Task: among 9 crystals of space group P3m1 that contain nitrogen, find one whose volume per atom is 11.23 Å³, within 0.10 Å³. Candidates are computed one after another. We use CHGNet 0.3.0+D3(BJ) in the chgnet package. The following table shows the mean atomic mass for each candidate. These values are known in advance.

```
candidate	mean atomic mass (u)
Al5InN6	27.81
Sc2GaN3	33.61
InAlN2	42.45
GaIn2N3	56.90
Al2GaN3	27.62
Y2GaN3	48.26
AlGa2N3	34.74
YAl2N3	30.82
ScAl2N3	23.49
```

Earlier results for crystals of space group P3m1 that contain nitrogen show a pattern. Those with a higher mean atomic mass mostly have a larger volume per atom. This guides the choice. First candidate: Al2GaN3, with a volume per atom of 10.78 Å³. Too low. The next candidate needs a higher mean atomic mass. We take YAl2N3, at 30.82 u. The result is 12.84 Å³. The linear estimate from the last two results is a mean atomic mass of about 28.32 u. The closest remaining candidate is Al5InN6, with 27.81 u. Its result is 11.21 Å³. This matches the target of 11.23 Å³. The crystal sought is found after three runs.